Which of the crystals that contain fluorine has the Fermi velocity we want

Which of these 12 crystals that contain fluorine has a Fermi velocity of 1.90 ×10⁵ m/s, within 0.20 ×10⁵ m/s? We find out by calculating Fermi velocity for one candidate after another with r2SCAN in VASP. The structures themselves were relaxed beforehand with PBEsol.

We already have the mean atomic mass for every candidate, listed below.

```
candidate	mean atomic mass (u)
Pb2SbF (P4/mmm)	138.79
NbSe2F (P4/mmm)	67.46
Co2PF (R-3m)	41.96
SnPF (P-6m2)	56.23
SnPbPF (Amm2)	93.97
Zn2PF (R-3m)	45.18
AgF (rock salt)	63.43
SnBiF (P-6m2)	115.56
La2CF (R-3m)	77.21
SnSbF (P-6m2)	86.49
Ni2NF (R3m)	37.60
Ni2NF (P-4m2)	37.60
```

Earlier results for crystals that contain fluorine show that those with a higher mean atomic mass mostly have a higher Fermi velocity. We can use that to guide the choice.

First up is SnBiF: 7.92 ×10⁵ m/s. Too high. Next is Co2PF, whose mean atomic mass is lower at 41.96 u, and it gives 2.84 ×10⁵ m/s. Since the result is above the target, we pick Ni2NF (R3m) with its lower mean atomic mass of 37.60 u. That gives 1.92 ×10⁵ m/s. So the search stops here: this crystal is the one, found after three runs.